This search goes through 16 crystals of space group I-4 that contain selenium to find an elastic constant C11 of 29.2 GPa, within 2.0 GPa. We calculate the elastic constant C11 with PBEsol in VASP 6.6.1 for one crystal at a time.

The table below lists the volume per atom of every candidate, taken from earlier calculations.

| candidate | volume per atom (Å³) |
|---|---|
| GaAuSiSe4 | 24.184 |
| ZrSnSe4 | 30.363 |
| Ga2HgSe4 | 25.340 |
| ZnGaInSe4 | 24.882 |
| MoSnSe4 | 29.778 |
| AlInCdSe4 | 26.494 |
| GeSnSe4 | 28.573 |
| Al2CuAgSe4 | 22.671 |
| In2CdSe4 | 28.219 |
| CaAl2Se4 | 25.296 |
| LiIn2AgSe4 | 26.564 |
| ZnIn2Se4 | 26.512 |
| BeSeO4 | 13.087 |
| Zn5Te4Se | 26.751 |
| Sc2CdSe4 | 28.632 |
| Cd5Te4Se | 32.928 |

Among crystals of space group I-4 that contain selenium, a larger volume per atom mostly goes with a lower elastic constant C11, as earlier results show. The search uses this to choose its candidates.

A first calculation for Ga2HgSe4 yields 52.8 GPa. A larger volume per atom should bring the value down, so we try ZrSnSe4 (30.363 Å³) and find 18.1 GPa. From a straight line through the last two results, the target corresponds to a volume per atom of about 28.756 Å³. Of the crystals left, Sc2CdSe4 (28.632 Å³) fits best and returns 28.1 GPa. With this result, the search has found the crystal it needs.